This section determines, by PBE calculations in FLEUR, the pressure that brings the product of resistivity and mean free path of In (I4/mmm) to 7.33 ×10⁻¹⁶ Ω m² with a tolerance of 0.03 ×10⁻¹⁶ Ω m². Only the settings 0, 1, 2, 3 and 4 GPa are available for these runs.

Starting at 0 GPa yields 7.51 ×10⁻¹⁶ Ω m². The first run was made at one end of the range of settings, and its value came out too high. Only settings on one side of it therefore remain, so 2 GPa was run next, giving 7.12 ×10⁻¹⁶ Ω m². The last two points, joined by a straight line, meet the target at around 0.9 GPa. Taking the nearest available setting, 1 GPa, the result is 7.31 ×10⁻¹⁶ Ω m². This falls within tolerance, so the search is complete after three runs.